Searching over biaxial strain in the (001) plane for a target Fermi velocity in TaSiSnC (Pmm2)

Our question: at what biaxial strain in the (001) plane does the Fermi velocity of TaSiSnC (Pmm2) reach 4.03 ×10⁵ m/s, within 0.04 ×10⁵ m/s? We answer it with PBEsol calculations in VASP. Our choice is limited to -2.4, -1.6, -0.8 and 0 %. Any other setting is outside what we can compute.

We start at 0 %. The result is 3.78 ×10⁵ m/s.

The first run sat at the edge of the available settings. Its result was too low, so every remaining candidate lies on one side. We try -0.8 % and get 4.01 ×10⁵ m/s.

This is within the tolerance, and the search ends. In total we made two runs.